Here the aim is to adjust the strain along [1-100] under uniaxial stress until the band gap of BN (P6_3/mmc) comes within 0.006 eV of 4.050 eV. Each run is a calculation with r2SCAN in VASP 6.6.1. These calculations start from crystal structures that had been relaxed with rev-vdW-DF2. The calculations can be carried out only at the following settings: -1.6, -0.8, 0, +0.8 and +1.6 %.

A first calculation is made at −0.8 %. The result is 4.147 eV. Because the value is too high and one run gives no sense of direction, we make a second run, at +0.8 %. This gives 4.090 eV. A linear estimate from the last two runs places the target near +1.92 %. The closest setting we can use is +1.6 %, and there the result is 4.052 eV. The value of 4.052 eV at +1.6 % lies within the tolerance of the target, 4.050 eV, so no further runs are required. The search took three runs.